The question is which biaxial strain in the (001) plane brings the volume per atom of MgZnCd2Te4 (Cm) to 31.787 Å³, within 0.060 Å³. Each run uses PET-OMAD-S in UPET 0.3.1. Only the settings -2, -1, 0, +1 and +2 % are available for runs.

At 0 %, the result is 32.402 Å³. So far the result is too high, and stretching a crystal usually gives it more volume. The search therefore moves to -1 %: 32.116 Å³. On a straight line through the last two points, the target lies at about -2.2 %. A run at the nearest setting, -2 %, gives 31.820 Å³. The result lies within tolerance, and the search is complete after three runs.